Among 10 crystals that contain cadmium, we look for one whose isotopically pure lattice thermal conductivity at 300 K is 5.24 W/(m K), to within 0.40 W/(m K). Each candidate is calculated separately with PET-OMat-S, using UPET 0.3.1. The table below summarizes the Debye temperature of each candidate, taken from earlier calculations.

| candidate | structure | elastic Debye temperature (K) |
|---|---|---|
| BeCd5Te4Se2 | P3m1 | 175.75 |
| MgZnCd2Te4 | Amm2 | 173.80 |
| MgCd2Te3 | I-4m2 | 162.67 |
| CdPbP2 | I-42d | 211.65 |
| Cd4TeSe3 | P-43m | 176.16 |
| Cd3TeSeS | Imm2 | 182.55 |
| CdP2O6 | P-31m | 611.48 |
| CdSe | wurtzite | 185.98 |
| Al4CdAs4Se | R3m | 328.84 |
| ZnCd3Te2Se2 | P3m1 | 181.74 |

To choose among the candidates, we use a trend seen in earlier results for crystals that contain cadmium: those with a higher Debye temperature mostly show a higher isotopically pure lattice thermal conductivity at 300 K.

The first candidate is Al4CdAs4Se, and its isotopically pure lattice thermal conductivity at 300 K comes out as 13.44 W/(m K).

The result is above the target. We therefore choose a candidate with a lower Debye temperature, namely MgCd2Te3 at 162.67 K, and obtain 4.87 W/(m K).

That matches the target of 5.24 W/(m K), so this is the crystal we wanted, and the search is complete after two runs.